The aim is to find which of 10 crystals that contain niobium has a minimum direct gap of 3.57 eV, to within 0.10 eV. The minimum direct gap is calculated for one candidate at a time with LDA in VASP. These calculations start from structures that had already been relaxed with PBE.

For each candidate, the mean atomic mass is known in advance:

<table>
<tr><th>candidate</th><th>mean atomic mass (u)</th></tr>
<tr><td>NbAlO4 (Imm2)</td><td>31</td></tr>
<tr><td>ScNbPb2O6 (Pmm2)</td><td>65</td></tr>
<tr><td>Ta2NbBiO10 (Amm2)</td><td>59</td></tr>
<tr><td>TaNbN2 (C2)</td><td>75</td></tr>
<tr><td>Li2TaNbSe6 (R3)</td><td>76</td></tr>
<tr><td>BaCaYNbO6 (F-43m)</td><td>46</td></tr>
<tr><td>TaNbAg2O6 (R3)</td><td>59</td></tr>
<tr><td>LaNbO4 (I4_1/a)</td><td>49</td></tr>
<tr><td>Ta2NbAsO10 (Amm2)</td><td>49</td></tr>
<tr><td>Ta2NbVO10 (Amm2)</td><td>48</td></tr>
</table>

The choice is guided by earlier results for crystals that contain niobium: in these, the minimum direct gap is mostly smaller where the mean atomic mass is higher.

Starting with Ta2NbBiO10, the result is 1.13 eV. The value is below the target. The next candidate has a lower mean atomic mass: NbAlO4, at 31 u, which gives 3.63 eV. This is the crystal being sought, so the search ends here.